The aim is to determine the strain along [110] under uniaxial stress at which the mean nearest-neighbour distance of IrO2 (rutile) reaches 1.961 Å to within 0.001 Å. The question is addressed through calculations with r2SCAN+SOC in the unnamed code. Runs were possible at -3, -2, -1 and 0 % only, and the discussion below is confined to these settings.

Beginning at -2 %, the first run returns 1.949 Å. At 0 %, the calculation gives 1.961 Å. This setting was selected because the preceding value was too low and because stretching a crystal usually moves its atoms apart. As this value is within the tolerance of the target, the search is concluded, having required two runs in total.